## Finding the thickness of a film with (110) faces that gives GaSb (zinc blende) a chosen electron affinity

Our target is an electron affinity of 4.084 eV for GaSb (zinc blende), with a tolerance of 0.001 eV. The setting we vary is the thickness of a film with (110) faces, and each run uses PBE in Quantum ESPRESSO. In this workflow the setting can take the values 4.4, 8.8, 13.2 and 17.6 Å and nothing in between.

Our first setting is 4.4 Å. The result is 3.903 eV.

With the first result too low and the first setting already at the edge of the range, there is only one direction left to search. Running 13.2 Å next gives 4.084 eV. The result is within the tolerance, which ends the search.